For Si2GeC (P3m1), the pressure is sought at which the mean nearest-neighbour distance equals 2.015 Å to within 0.001 Å. The runs were made in UPET with PET-MAD-S 1.6. Only the settings 0, 2, 4 and 6 GPa are available for the runs.

A first run was made at 2 GPa, giving 2.024 Å. Because pressure usually brings the atoms closer together, a value that is too high indicates on which side the next setting should lie. The run is therefore made with 6 GPa. It gives 2.007 Å. Drawing a straight line through the last two results gives about 4.1 GPa for the target. At 4 GPa, the nearest setting available, 2.015 Å was found. The value is accepted, since it falls within the tolerance of the target. The search ends after three runs.